This search goes through 9 crystals that contain niobium to find one with a formation energy of -0.58 eV/atom, within 0.05 eV/atom. The formation energy is calculated for one candidate at a time, using LDA in GPAW.

Earlier calculations give the mean nearest-neighbour distance for each candidate:

\begin{tabular}{lr}
\hline
candidate & mean nearest-neighbour distance (Å) \\
\hline
Nb4FeSi (P4/mcc) & 2.5262 \\
NbAlCuPt (F-43m) & 2.6576 \\
Nb3Pb (Pm-3n) & 2.7059 \\
Nb4WSi (P4/mcc) & 2.5955 \\
TaNbC (P2/m) & 2.1621 \\
LaY5Nb2O14 (C2/m) & 2.0608 \\
Nb3Al3N8 (P-6) & 1.8501 \\
NbCu3Te4 (P-43m) & 2.5542 \\
TaNb2C3 (P-6m2) & 2.2382 \\
\hline
\end{tabular}

Earlier results for crystals that contain niobium show that those with a larger mean nearest-neighbour distance mostly have a higher formation energy. We use that to pick the next candidate.

The first candidate is NbCu3Te4, and its formation energy comes out as -0.26 eV/atom. The result is above the target, so we move to a smaller mean nearest-neighbour distance and try Nb4FeSi, at 2.5262 Å. It gives -0.36 eV/atom. That is too high, so we pick a crystal with a smaller mean nearest-neighbour distance next: TaNb2C3, whose mean nearest-neighbour distance is 2.2382 Å. It gives -0.24 eV/atom. For TaNb2C3, the value went the wrong way despite the rule of thumb. Clearly the mean nearest-neighbour distance does not tell the whole story, but we keep going. To bring the value down, we choose a crystal with a smaller mean nearest-neighbour distance, namely TaNbC (2.1621 Å). The result is -0.61 eV/atom. So this crystal matches within the tolerance, and the search stops here.